### Which of the crystals that contain zirconium reaches the wanted effective electron mass

The question here is which of 11 crystals that contain zirconium has an effective electron mass of 2.0 mₑ, within 0.1 mₑ. The effective electron mass was calculated with r2SCAN in VASP 6.6.1, for one candidate at a time. The crystal structures used here had been relaxed beforehand with PBEsol. The following table lists the minimum direct gap of each candidate, taken from earlier calculations.

<table>
<tr><th>candidate</th><th>structure</th><th>minimum direct gap (eV)</th></tr>
<tr><td>ZrSiSn2O8</td><td>Cmm2</td><td>2.7</td></tr>
<tr><td>ZrTi3O8</td><td>C222</td><td>2.7</td></tr>
<tr><td>SrZrAl2O6</td><td>R32</td><td>4.1</td></tr>
<tr><td>Ba2ZrHfO6</td><td>Fm-3m</td><td>3.9</td></tr>
<tr><td>ZrSi2SnO8</td><td>Immm</td><td>3.2</td></tr>
<tr><td>ZrHf2SiO8</td><td>I-4m2</td><td>4.9</td></tr>
<tr><td>Ba3Zr2O7</td><td>I4/mmm</td><td>3.8</td></tr>
<tr><td>BaZr2PbO6</td><td>Pmm2</td><td>4.2</td></tr>
<tr><td>BaZrB2O6</td><td>R-3</td><td>5.0</td></tr>
<tr><td>ZrSiO4</td><td>P2</td><td>5.2</td></tr>
<tr><td>Zr3Si3N8</td><td>P-6</td><td>2.5</td></tr>
</table>

The choice is guided by earlier results for crystals that contain zirconium: those with a larger minimum direct gap mostly also have a larger effective electron mass.

Starting with Zr3Si3N8, we obtain an effective electron mass of 0.5 mₑ.

The value lies below the target. A crystal with a larger minimum direct gap is therefore next: ZrHf2SiO8, whose minimum direct gap is 4.9 eV. It gives 0.6 mₑ.

This is below the target, so we turned to ZrSiO4, whose minimum direct gap of 5.2 eV is larger. Its result is 2.0 mₑ.

ZrSiO4 meets the target with 2.0 mₑ, after three runs.